**Search among germanium-doped crystals for a target substitution energy**

A substitution energy of 3.109 eV, to within 0.200 eV, is the aim of a search among 15 germanium-doped crystals. Candidates are calculated one at a time with PET-OMat-S in UPET.

The distance to the site's neighbours of each candidate is known from earlier calculations and is listed below.

```
candidate,crystal structure,defect,mean distance to neighbours (Å)
ScAlCl6,R-3,"Ge-doped, cell of 32 atoms",2.52
SrAl4,I4/mmm,"Ge-doped, cell of 25 atoms",2.66
LaYAl2O6,R32,"Ge-doped, cell of 40 atoms",1.93
BaAl4,I4/mmm,"Ge-doped, +1.5% biaxial strain in the (001) plane, cell of 25 atoms",2.72
Al7As4P3,C2,"Ge-doped, cell of 28 atoms",2.44
WSi2,I4/mmm,"Ge-doped, cell of 27 atoms",2.66
Al3GaIn2N6,P3m1,"Ge-doped, cell of 36 atoms",1.94
RuWSi,P-62m,"Ge-doped, cell of 27 atoms",2.41
ScInN2,P-3m1,"Ge-doped, cell of 36 atoms",2.13
ZnS,P6_3mc,"Ge-doped, cell of 48 atoms",2.46
Al2Ga4As3P3,P3m1,"Ge-doped, cell of 36 atoms",2.45
Nb3Sn,Pm-3n,"Ge-doped, cell of 32 atoms",2.90
NaAlSi,P4/nmm,"Ge-doped, cell of 24 atoms",2.63
AlN,wurtzite,"Ge-doped, cell of 36 atoms",1.90
Ga6In2Sb3As5,P3m1,"Ge-doped, cell of 48 atoms",2.51
```

For germanium-doped crystals, a larger distance to the site's neighbours has mostly been found together with a lower substitution energy. The next candidate is chosen on this basis.

A substitution energy of 1.462 eV is obtained for the first candidate, Ge-doped Al7As4P3. The result falls short of the target, and a candidate with a smaller distance to the site's neighbours is therefore chosen, namely Ge-doped Al3GaIn2N6 (1.94 Å). It yields 2.904 eV. The value lies below the target. The next candidate, Ge-doped AlN, has a smaller distance to the site's neighbours (1.90 Å) and yields 3.161 eV. The target value of 3.109 eV is reached with this crystal, after three runs in total.